The task is to identify which of 12 crystals of space group Pm has a mean nearest-neighbour distance of 2.5010 Å, within 0.0100 Å. The mean nearest-neighbour distance is calculated with Stillinger-Weber in LAMMPS, one candidate at a time. The candidates are listed below together with their mean atomic mass, which is known beforehand.

```json
[
  {"candidate": "Zn2Hg2TeSeS2", "mean atomic mass (u)": 100.3},
  {"candidate": "Zn3CdTe2Se2", "mean atomic mass (u)": 90.2},
  {"candidate": "Cd3HgTe4", "mean atomic mass (u)": 131.0},
  {"candidate": "Zn2CdHgSe3S", "mean atomic mass (u)": 89.1},
  {"candidate": "ZnCd3Se3S", "mean atomic mass (u)": 83.9},
  {"candidate": "Cd4Te3Se", "mean atomic mass (u)": 113.9},
  {"candidate": "Zn8Cd2Te3Se4S3", "mean atomic mass (u)": 77.1},
  {"candidate": "Zn2CdHgTe2Se2", "mean atomic mass (u)": 107.1},
  {"candidate": "Cd4Te3S", "mean atomic mass (u)": 108.1},
  {"candidate": "Hg6TeSe3S2", "mean atomic mass (u)": 136.0},
  {"candidate": "Cd2Hg2TeSe3", "mean atomic mass (u)": 123.8},
  {"candidate": "Zn2CdHgSe4", "mean atomic mass (u)": 95.0}
]
```

Among crystals of space group Pm, a higher mean atomic mass has in earlier results mostly gone with a larger mean nearest-neighbour distance, and the selection is guided accordingly.

1. Zn8Cd2Te3Se4S3 is calculated first. Its mean nearest-neighbour distance is 2.4602 Å.
2. The value is below the target. A higher mean atomic mass is therefore sought, and ZnCd3Se3S (83.9 u) is calculated next, giving 2.5019 Å.

It is thus the crystal that was sought, and the search ends here.